### Choosing the share of Ge replaced by Sn that gives SiGe3O8 (P2/m) its target band gap

The band gap of SiGe3O8 (P2/m) is to be brought to 1.743 eV, within 0.030 eV, by choosing the share of Ge replaced by Sn. Each run is a PBEsol calculation in Quantum ESPRESSO. The runs are restricted to 0, 33.3, 66.7 and 100 %, and no other settings are available.

The first run, at 0 %, gives 2.116 eV. The first run, at the outermost setting, gave a value that is too high. With that, the search can only move in one direction. Next comes 33.3 %, with a result of 1.733 eV. That lies within the tolerance, and the search is complete after two runs. Interpolation between the runs puts the exact value of 1.743 eV at about 32.4 %.